**Search among crystals of four elements for a target effective hole mass**

The effective hole mass of 8 crystals of four elements is calculated one candidate at a time, with mBJ in VASP 6.6.1, until one reaches 0.19 mₑ within 0.02 mₑ. All calculations used structures relaxed earlier with r2SCAN.

For each candidate, the band gap from earlier calculations is:

<table>
<tr><th>candidate</th><th>structure</th><th>band gap (eV)</th></tr>
<tr><td>Sc2AlInN4</td><td>Cmmm</td><td>1.9</td></tr>
<tr><td>BeAl2SiAs4</td><td>I-42m</td><td>1.9</td></tr>
<tr><td>Zn4TeSeS2</td><td>Pm</td><td>2.1</td></tr>
<tr><td>Al12SbAs2P9</td><td>Cm</td><td>1.6</td></tr>
<tr><td>In6SbAsP4</td><td>Cm</td><td>0.9</td></tr>
<tr><td>MgCdHgSe3</td><td>P3m1</td><td>1.3</td></tr>
<tr><td>Mg2GeSnO6</td><td>R3</td><td>5.1</td></tr>
<tr><td>ZrTiGe2O6</td><td>P4mm</td><td>2.2</td></tr>
</table>

The choice is guided by earlier results for crystals of four elements: a larger band gap usually comes with a larger effective hole mass.

MgCdHgSe3 is calculated first and gives 0.34 mₑ.

Too high. Next is a crystal with a smaller band gap: In6SbAsP4, at 0.9 eV. It gives 0.18 mₑ.

This meets the target within the tolerance, so the search ends here with this crystal.